Selection of a crystal by ionisation energy from sheets that contain chlorine

The task was to identify which of 13 sheets that contain chlorine has an ionisation energy of 9.138 eV within 0.080 eV. The ionisation energy was computed successively for individual candidates with HSE06@PBE in GPAW. Structural relaxation had been carried out beforehand using PBE+D3(BJ).

As a starting point, the table below lists the band gap of each candidate as obtained in earlier calculations.

| candidate | form | band gap (eV) |
|---|---|---|
| MgCl2 | 3 layers | 7.18 |
| LiGaCl4 | 2 layers | 4.54 |
| Cd3HgBr3Cl5 | single layer | 3.88 |
| AlAgCl4 | 4 layers | 4.51 |
| CdGeCl6 | single layer | 3.88 |
| ZnCd2Cl6 | single layer | 5.37 |
| CdCl2 | 5 layers | 4.84 |
| NaNbCl6 | single layer | 3.93 |
| GaTeCl | 2 layers | 2.94 |
| YCl3 | 2 layers | 6.41 |
| AlCl3 | 2 layers | 6.82 |
| Re3S4Cl | 2 layers | 2.10 |
| MgZnCl4 | single layer | 6.06 |

Earlier results for sheets that contain chlorine show that those with a larger band gap mostly have a higher ionisation energy. This trend was used to guide the choice among the candidates.

The first candidate, NaNbCl6, gives an ionisation energy of 8.609 eV. With the value below the target, the search moved to ZnCd2Cl6, a crystal with a larger band gap (5.37 eV), which gives 8.870 eV. Linear estimation from the two most recent results points to a band gap of about 6.85 eV. Among the remaining crystals, AlCl3, with 6.82 eV, is closest and gave 8.828 eV. The outcome for AlCl3 does not follow the rule of thumb, suggesting that the band gap accounts for only part of the variation. As the result falls short of the target, we turned to a crystal with a larger band gap, namely MgCl2 (7.18 eV), which yields 9.088 eV. This crystal thus satisfies the target of 9.138 eV within the tolerance and is the one sought.